Crystals that contain zinc: finding a match for a target maximum zone-centre phonon frequency without LO shift

Out of 14 crystals that contain zinc, which one has a maximum zone-centre phonon frequency without LO shift of 145.94 cm⁻¹, within 10.00 cm⁻¹? We calculate maximum zone-centre phonon frequency without LO shift one candidate at a time with MACE-MPA-0 in MACE 0.3.16.

For guidance, this is the known mean atomic mass of each candidate:

| candidate | mean atomic mass (u) |
|---|---|
| Zn4SnS5 (R-3m) | 54 |
| Mg3Zn2CuO6 (Cm) | 30 |
| SrHfZn2 (P4/mmm) | 99 |
| Mg4ZnO5 (I4/m) | 24 |
| CaZnO2 (R3m) | 34 |
| Li4ZnGeO4 (C2/m) | 23 |
| ZnCdSnO3 (Imm2) | 57 |
| Zn3CdO4 (P4/mmm) | 47 |
| CaZn2CdO4 (P3m1) | 43 |
| CaZn3O4 (Pm) | 38 |
| ScZnTlC2 (P-4m2) | 68 |
| Mg6ZnS7 (R-3m) | 31 |
| Zn4PbTe4Se (R3m) | 106 |
| Zn2Cd2SO3 (P4/mmm) | 54 |

So to pick the next candidate, we lean on what earlier results show for crystals that contain zinc: those with a higher mean atomic mass mostly have a lower maximum zone-centre phonon frequency without LO shift.

The first candidate is Zn2Cd2SO3, which gives 546.25 cm⁻¹. The value being too high, the search turns to SrHfZn2, which has a higher mean atomic mass (99 u). Its calculated value is 140.80 cm⁻¹. So this is the crystal we were looking for.